Searching among crystals of three elements for a target maximum zone-centre phonon frequency without LO shift

Which of 10 crystals of three elements has a maximum zone-centre phonon frequency without LO shift of 257.6 cm⁻¹, within 8.0 cm⁻¹, is settled here by calculating the candidates one after another with PBEsol in GPAW.

Earlier calculations give the volume per atom of each candidate, as listed below.

| candidate | volume per atom (Å³) |
|---|---|
| LuYO3 (P3m1) | 12.9 |
| NbAlRu2 (P4/mmm) | 14.4 |
| Ca3BiCl3 (Pm-3m) | 29.9 |
| AlCu2Au (Pmmm) | 13.7 |
| Si2Ge3Sn (Cm) | 23.6 |
| NaCrSe2 (R-3m) | 20.2 |
| SrAl2Si2 (P-3m1) | 22.2 |
| CsSnAs (P6_3mc) | 34.8 |
| InSbS2 (P-6m2) | 25.0 |
| GaInS3 (Cc) | 23.8 |

For crystals of three elements, earlier results indicate that a larger volume per atom usually comes with a lower maximum zone-centre phonon frequency without LO shift. The search uses this as a guide.

1. Starting with NbAlRu2, the calculation gives 372.8 cm⁻¹.
2. The result is too high, so the next candidate should have a larger volume per atom: SrAl2Si2, at 22.2 Å³, which gives 369.0 cm⁻¹.
3. Too high a result points to a larger volume per atom, and Ca3BiCl3, at 29.9 Å³, is calculated next, yielding 256.5 cm⁻¹.

This crystal is therefore the one that was sought.